# Finding the strain along [100] under uniaxial stress that gives Ba4ZrHf2TiO12 (I4mm) the wanted volume per atom

For Ba4ZrHf2TiO12 (I4mm), I look for the strain along [100] under uniaxial stress that brings the volume per atom to 14.47 Å³, with a tolerance of 0.01 Å³. Each run is a PBE calculation in VASP. The settings at which I am able to carry out runs are -1.5, -1, -0.5 and 0 %.

I start with a run at 0 % and obtain 14.51 Å³. My result is too high at this point. Since stretching a crystal usually gives it more volume, the next setting should be −1 %. It gives 14.44 Å³.

If I draw a straight line through the last two results, it meets the target near −0.57 %. I run the closest available setting, −0.5 %, and obtain 14.47 Å³. This result lies within the tolerance of the target value, so no further run is needed.